This record addresses the following question: which of 11 crystals that contain titanium has an elastic constant C11 of 132.37 GPa, within 10.00 GPa? The elastic constant C11 is calculated for one candidate at a time with PET-MAD-S 1.6 in UPET. Each candidate's formation energy has already been calculated. The values are given in the table below.

\begin{tabular}{lrr}
\hline
candidate & structure & formation energy (eV/atom) \\
\hline
TiNbB2 & P4/mmm & -0.53 \\
TiInAgPd & F-43m & -0.18 \\
Ti4Al3 & P6/mmm & -0.39 \\
Ti2VC3 & I4/mmm & -0.89 \\
TiAlAgPd & F-43m & -0.28 \\
TiWN & P31m & -0.95 \\
TiRu2Mo & P4/mmm & -0.32 \\
Ti4Al5Ag & P4/mmm & -0.38 \\
Ti3Al2W & P4/mmm & -0.30 \\
Ti2TaSiC2 & P6\_3mc & -0.89 \\
Sc2TiAgN4 & P-6m2 & -1.23 \\
\hline
\end{tabular}

Among crystals that contain titanium, a higher formation energy has mostly gone with a lower elastic constant C11 in earlier results, and the search uses this as a guide.

TiNbB2 is taken first. Its elastic constant C11 comes out as 355.18 GPa.

The value is above the target. Next comes a crystal with a higher formation energy: TiInAgPd, at -0.18 eV/atom. Its result is 116.37 GPa.

The straight line through the two most recent results reaches the target at a formation energy of about -0.20 eV/atom. TiAlAgPd, whose formation energy of -0.28 eV/atom is nearest, yields 131.78 GPa.

With this result the target of 132.37 GPa is met within the tolerance, and this crystal is therefore the answer.